**Matching a required formation energy within crystals that contain cobalt**

The search covers 12 crystals that contain cobalt. Target: a formation energy of −0.249 eV/atom, tolerance 0.020 eV/atom. Each candidate is calculated separately with PBEsol in the unnamed plane-wave code.

Known mean nearest-neighbour distances of the candidates, from earlier calculations, are as follows.

```
candidate            mean nearest-neighbour distance (Å)
NbAlCoCu (P4mm)                                     2.50
NbCoSi2 (P4/mmm)                                    2.60
Ti2Co (I4/mmm)                                      2.55
NbCo6Ge6 (P6/mmm)                                   2.42
TiMnCo4Sn2 (P4/nmm)                                 2.57
CoRu2Sn (P4_2/mmc)                                  2.61
CoCuGe2 (Pmn2_1)                                    2.34
Al2CoPd6 (Cm)                                       2.57
In2CoNi (P4/mmm)                                    2.67
HfCoF6 (Fm-3m)                                      2.00
Co2Ni2SiGe3 (P1)                                    2.30
CoPdGe2 (P2_1/c)                                    2.36
```

The choice of candidate follows a trend seen in earlier results for crystals that contain cobalt. There, a larger mean nearest-neighbour distance mostly comes with a higher formation energy. HfCoF6 is calculated first. Its formation energy is −2.939 eV/atom. To raise the value, a crystal with a larger mean nearest-neighbour distance is taken: CoRu2Sn, at 2.61 Å. Its result is 0.211 eV/atom. By a linear estimate from the last two results, the target lies at a mean nearest-neighbour distance near 2.52 Å. NbAlCoCu, at 2.50 Å, is the closest remaining candidate and gives −0.269 eV/atom. This crystal is the one sought. The search is complete.